# Matching a target ionisation energy within films with (010) faces

Among 11 films with (010) faces, the aim is to find one whose ionisation energy is 6.1 eV, within 0.1 eV. Each candidate is calculated in turn with PBE using the unnamed code. The table below lists the mean nearest-neighbour distance of every candidate, taken from earlier calculations.

| candidate | crystal structure | film | mean nearest-neighbour distance (Å) |
|---|---|---|---|
| GaIn3N4(010) | Cm | 5.2 Å | 2.022 |
| K2NaAlAs2(010) | Ibam | 7.6 Å | 2.872 |
| Cu2GeSe3(010) | Cc | 17.9 Å | 2.406 |
| Ga3Sb2P(010) | Imm2 | 19.0 Å | 2.490 |
| Ga2SiGeO7(010) | Cm | 4.1 Å | 1.785 |
| ScAl3Ga2N6(010) | C2/m | 8.9 Å | 1.976 |
| La2NiSnO6(010) | P2_1/c | 5.8 Å | 2.080 |
| Ge2BiSbTe5(010) | Cm | 12.3 Å | 2.823 |
| SnSiO4(010) | Cmmm | 16.3 Å | 1.860 |
| Mg3Zn2O5(010) | Immm | 4.3 Å | 2.125 |
| ZrTiN2O(010) | Cc | 5.4 Å | 1.950 |

Among films with (010) faces, a larger mean nearest-neighbour distance has mostly gone with a lower ionisation energy in earlier results, and the search uses this as a guide.

The search starts with K2NaAlAs2(010), whose ionisation energy comes out as 2.0 eV. The result is below the target. The next candidate, Ga2SiGeO7(010), has a smaller mean nearest-neighbour distance of 1.785 Å and gives 6.1 eV. Since the value is within the tolerance, this crystal is the answer, and no further crystals need to be checked.